To find a basal-plane product of resistivity and mean free path of 5.007 ×10⁻¹⁶ Ω m², within 0.200 ×10⁻¹⁶ Ω m², among 8 crystals that contain cobalt, we evaluate the candidates one at a time with PBEsol in VASP 6.6.1.

Earlier calculations supply the volume per atom for all candidates, and the table below lists them.

```
candidate  structure  volume per atom (Å³)
CoRu2          P-62m                 12.28
CoIr           P-6m2                 12.54
Fe2CoPd         P3m1                 12.16
CoRu         WC type                 11.85
FeCoPd          I4mm                 12.34
Fe2CoNi        P-6m2                 10.57
Co2NiIr         P3m1                 11.63
TaAlCoRu        P4mm                 13.63
```

Earlier results for crystals that contain cobalt show that those with a larger volume per atom mostly have a larger basal-plane product of resistivity and mean free path, and this guides the choice of the next candidate. We begin with TaAlCoRu and obtain 9.886 ×10⁻¹⁶ Ω m². Too high, so we pick a crystal with a smaller volume per atom. The choice is Co2NiIr, at 11.63 Å³, which gives 5.760 ×10⁻¹⁶ Ω m². The value lies above the target, and Fe2CoNi, with a smaller volume per atom of 10.57 Å³, comes next. The calculation yields 4.911 ×10⁻¹⁶ Ω m². This matches the target of 5.007 ×10⁻¹⁶ Ω m², and the search stops after three runs.